Target: a minimum optical phonon frequency of 94 cm⁻¹, with a tolerance of 3 cm⁻¹, from a pool of 8 elemental crystals. We calculate candidates one by one with PW91 in SIESTA.

For each candidate, the mean nearest-neighbour distance is already known from earlier calculations, as listed here.

| candidate | mean nearest-neighbour distance (Å) |
|---|---|
| Te (P3_121) | 2.953 |
| Mg (hcp) | 3.170 |
| Pd (hcp) | 2.766 |
| Ru (hcp) | 2.665 |
| Rh (hcp) | 2.706 |
| Y (hcp) | 3.531 |
| Ni (hcp) | 2.488 |
| Se (P3_121) | 2.477 |

Earlier results for elemental crystals show that those with a larger mean nearest-neighbour distance mostly have a lower minimum optical phonon frequency. We use this to choose the next candidate.

The first candidate is Y, and its minimum optical phonon frequency comes out as 87 cm⁻¹.

Too low, which points to a smaller mean nearest-neighbour distance. Mg, at 3.170 Å, gives 94 cm⁻¹.

The search stops with this crystal, since it is the one we were looking for.